## A target Debye temperature among crystals of three elements

The target is a Debye temperature of 109 K, with a tolerance of 10 K, among 9 crystals of three elements. Each candidate is calculated in turn with MACE-MPA-0 in MACE. Earlier calculations give the volume per atom for every candidate, as listed here.

| candidate | volume per atom (Å³) |
|---|---|
| CdCoO2 (Pmmm) | 12.2 |
| CdZnS2 (I-42d) | 23.0 |
| TaNiSi (half-Heusler) | 14.9 |
| FeNi2Re (Pmmm) | 12.1 |
| Ti2RuMo (P4/mmm) | 15.2 |
| CaZnO2 (C2/m) | 12.2 |
| Al2TeO6 (P4_2/mnm) | 9.9 |
| RbKTe3 (Cmc2_1) | 42.7 |
| CuAg2Bi (P3m1) | 20.8 |

Guided by earlier results for crystals of three elements, the search assumes that a larger volume per atom mostly means a lower Debye temperature.

A first calculation for CaZnO2 yields a Debye temperature of 483 K. That is too high, so a crystal with a larger volume per atom comes next: CdZnS2, with 23.0 Å³. It gives 271 K. Too high. The search turns to RbKTe3, whose volume per atom of 42.7 Å³ is larger, and finds 115 K. The search ends here, since this crystal meets the target of 109 K.